Goal of this workflow: among 13 crystals that contain sodium, find one whose minimum direct gap is within 0.1 eV of 3.8 eV. The candidates are calculated one at a time in Elk at the LDA level. Before these calculations, the crystal structures had been relaxed with PBEsol. To guide the choice, here is the known mean atomic mass of each candidate.

| candidate | structure | mean atomic mass (u) |
|---|---|---|
| KNa2Sb | Heusler | 52 |
| KNaTe | P4/nmm | 63 |
| Na3CaYTe4 | P-43m | 79 |
| NaNbSe2 | P6_3/mmc | 68 |
| NaSbO3 | R-3 | 39 |
| Na3CaYS4 | P-43m | 36 |
| NaHfCuN2 | P-4m2 | 59 |
| NaH | rock salt | 12 |
| Na2LiTlF6 | Fm-3m | 37 |
| Na2LiCuSe2 | P-6m2 | 46 |
| Na3CaYSe4 | P-43m | 57 |
| NaZnP | P4/nmm | 40 |
| NaInSe2 | R-3m | 74 |

The search draws on a trend seen in earlier results for crystals that contain sodium: a higher mean atomic mass mostly comes with a smaller minimum direct gap.

Our first calculation is for NaSbO3, with a result of 2.9 eV. Since we fell short, the next choice is Na3CaYS4, with a lower mean atomic mass of 36 u. Its result is 3.0 eV. Below target. Going to a lower mean atomic mass, we calculate NaH (12 u) and get 4.4 eV. Summary of the search: the results so far, together with the rule that steered it, place the wanted mean atomic mass between 12 u and 36 u. None of the candidates left untried falls within those bounds, so the search ends with no match. The closest value came from NaH, at 4.4 eV.